At which strain along [0001] under uniaxial stress does the mean nearest-neighbour distance of Al2SbAs (P3m1) come to 2.511 Å, within 0.001 Å? This is determined below with PET-OMat-S+D3(BJ) in UPET 0.3.1. The settings considered here are restricted to -1, 0, +1 and +2 %.

The first run, at 0 %, yields 2.517 Å. It is known that stretching a crystal usually moves its atoms apart. With the current value too high, the calculation was therefore repeated at -1 %, which yielded 2.510 Å. With this value, the target of 2.511 Å is met within the tolerance, so the search was ended after two runs. An exact value of 2.511 Å would correspond, by interpolation between the runs, to roughly -0.86 %.